Screening crystals that contain indium for a chosen heat capacity at 300 K

Goal: among 13 crystals that contain indium, a crystal with a heat capacity at 300 K of 24.26 J/(K·mol of atoms) (within 0.30 J/(K·mol of atoms)). Each candidate was run singly with PBEsol in VASP. The volume per atom of each candidate was already known from earlier calculations:

```
candidate  structure  volume per atom (Å³)
YIn        CsCl type                 25.41
ScInN2         P-4m2                 14.84
Al2InSbP2       P3m1                 24.81
InBO3           R-3c                 10.51
AlInAs2        P-4m2                 25.39
GaInO3      P6_3/mmc                 11.58
Sc2AlIn5      I4/mmm                 21.18
ZnIn2Te4         I-4                 32.76
InAsO4        I4_1/a                 10.93
AlInP2           R3m                 22.80
In2CdS4          I-4                 25.22
In4AsP3        P-43m                 26.07
GaInBP3         P3m1                 18.77
```

Earlier results for crystals that contain indium showed that those with a larger volume per atom mostly had a higher heat capacity at 300 K. This guided the choice of candidates.

1. Run 1 was on Al2InSbP2. The heat capacity at 300 K came to 22.40 J/(K·mol of atoms).
2. Too low, so a crystal with a larger volume per atom was taken next: ZnIn2Te4 (volume per atom 32.76 Å³). It gave 24.38 J/(K·mol of atoms).

The value fell within the tolerance, so the search ended with this crystal.